The minimum optical phonon frequency of SrBi2O6 (P-31m) as the pressure is varied

Using PBEsol in the unnamed code, we searched for the pressure at which SrBi2O6 (P-31m) has a minimum optical phonon frequency of 65 cm⁻¹, within 1 cm⁻¹. Only 0, 3, 6, 9 and 12 GPa are available as settings for the runs.

At 0 GPa, the result is 81 cm⁻¹. An extreme setting was tried first. It gave a value that was too high, which left settings on one side only. The second run, with 3 GPa, gave 77 cm⁻¹. A straight line through the last two runs points to about 12.0 GPa. The run at 12 GPa, the nearest setting, gives 65 cm⁻¹. The result is close enough to 65 cm⁻¹, so no further runs were needed.

The table summarizes the runs described above in chronological order.

| pressure (GPa) | min. optical phonon at Γ (cm⁻¹) |
|---|---|
| 0 | 81 |
| 3 | 77 |
| 12 | 65 |